We look for the biaxial strain in the (100) plane at which the mean nearest-neighbour distance of Cu3AsSe4 (I-42m) equals 2.4166 Å, allowing a tolerance of 0.0007 Å. The answer comes from calculations with PBE in VASP. For this question, results exist at -0.75, 0, +0.75 and +1.5 % only.

The search starts at 0 %, and the value there is 2.4213 Å.

The value so far is too high. Since stretching a crystal usually moves its atoms apart, the next setting to try is −0.75 %, which gives 2.4167 Å.

This is within the tolerance, so the search ends here.